# Biaxial strain in the (0001) plane needed for a chosen static permittivity in ScInN2 (R-3m)

The aim here is to find the biaxial strain in the (0001) plane at which ScInN2 (R-3m) has a static permittivity of 46, to within 1. The runs were done with PBEsol in VASP 6.6.1. Calculations are available only at the following settings: -1.6, -0.8, 0, +0.8 and +1.6 %.

Starting from 0 %, the first result is 43. The value is below the target. With only one point the direction is not yet known, so we tried +1.6 % next and got 50.

A straight line through the last two runs reaches the target at about +0.69 %. The nearest available setting is +0.8 %, which gives 46. That is close enough to the target of 46, and the search ends.